# A target density among crystals of space group Cmmm

The task is to find, among 11 crystals of space group Cmmm, a crystal whose density is 7.64 g/cm³ within 0.30 g/cm³. The calculations use PBE in VASP. They are done one candidate at a time. Each candidate's mean atomic mass is known in advance, as follows:

| candidate | mean atomic mass (u) |
|---|---|
| ZrHfSi2 | 81.47 |
| GaHgO2 | 75.58 |
| Hf2Ag | 154.95 |
| Si3CO8 | 18.69 |
| Ru3PbO8 | 53.20 |
| CuPt | 129.31 |
| NbVS4 | 45.35 |
| Hf2TiVN4 | 63.98 |
| IrMoO4 | 58.69 |
| TaV4RuO12 | 37.65 |
| Ba3Zr2HfO9 | 61.13 |

Earlier results on crystals of space group Cmmm help here. Where the mean atomic mass is higher, the density is mostly higher. The next candidate is chosen on this basis.

1. We start with CuPt. The result is 15.11 g/cm³.
2. Too high. The next choice is TaV4RuO12, whose mean atomic mass is lower, at 37.65 u. Its result is 5.99 g/cm³.
3. Linear estimate from the last two results: mean atomic mass about 54.23 u. Closest remaining candidate Ru3PbO8 (53.20 u) gives 7.52 g/cm³.

This is the crystal we were looking for. Its result matches the target, 7.64 g/cm³.